The task is to find the pressure that gives MnCdO2 (R-3m) a volume per atom of 11.84 Å³. The result may differ from the target by 0.08 Å³. Each run uses SevenNet-l3i5 in SevenNet. Runs can be carried out at 0, 5, 10 and 15 GPa and at no other settings.

A first calculation at 0 GPa yields 12.51 Å³.

The current value is too high. From physics, pressure lowers the volume per atom. The search therefore moves to 5 GPa. This run gives 12.02 Å³.

The value moved toward the target without reaching it. The search continues in the same direction at 15 GPa. It yields 11.33 Å³.

The target lies between the results at 5 GPa and 15 GPa. The next run is therefore at 10 GPa, which lies between them. It gives 11.63 Å³.

The settings 5 GPa and 10 GPa are neighbours. The target of 11.84 Å³ lies between their results. Neither result is within the tolerance. The closer one comes from 5 GPa, with 12.02 Å³. A straight line between the two results reaches the target at about 7.3 GPa.

All runs from this section appear in the table below. They are given in the order in which they were made.

```
pressure (GPa)  volume per atom (Å³)
0                              12.51
5                              12.02
15                             11.33
10                             11.63
```